Which of 13 crystals of space group Fmmm has a density of 16.42 g/cm³, within 0.60 g/cm³? Candidates are calculated one by one with PBE in the unnamed plane-wave code. Candidates with their known mean atomic mass:

<table>
<tr><th>candidate</th><th>mean atomic mass (u)</th></tr>
<tr><td>BaMg2B2</td><td>42</td></tr>
<tr><td>SnSe2</td><td>92</td></tr>
<tr><td>HgH</td><td>101</td></tr>
<tr><td>Ta3W2</td><td>182</td></tr>
<tr><td>Al</td><td>27</td></tr>
<tr><td>CsSi4Sb2</td><td>70</td></tr>
<tr><td>Ta</td><td>181</td></tr>
<tr><td>BaSr2O2</td><td>69</td></tr>
<tr><td>WSe2</td><td>114</td></tr>
<tr><td>Au</td><td>197</td></tr>
<tr><td>Zn</td><td>65</td></tr>
<tr><td>Ca</td><td>40</td></tr>
<tr><td>Ge2Sn</td><td>88</td></tr>
</table>

Earlier results for crystals of space group Fmmm show that a higher mean atomic mass mostly comes with a higher density. This guides the choice of candidate. Starting point SnSe2, result 6.02 g/cm³. The result is below target, so Ta3W2, with a higher mean atomic mass of 182 u, is next. It gives 17.51 g/cm³. A straight line through the last two results puts the target at a mean atomic mass of about 173 u. Closest remaining: Ta (181 u), giving 16.36 g/cm³. This crystal is the one the search was looking for.